## Finding the strain along [001] under uniaxial stress that gives Si3GeSn2N8 (Pm) a target transverse strain

We look for the strain along [001] under uniaxial stress at which Si3GeSn2N8 (Pm) has a transverse strain of -0.4 %, within 0.1 %, and run PBE calculations in VASP 6.6.1 to find it. Runs exist only at the following settings: -2.4, -1.2, +1.2 and +2.4 %.

The first run, at +2.4 %, gives -0.6 %.

The value so far is too low. Since a crystal that is stretched in one direction usually shrinks across it, the search moves to +1.2 %, which gives -0.3 %.

With this result inside the tolerance, the search is complete.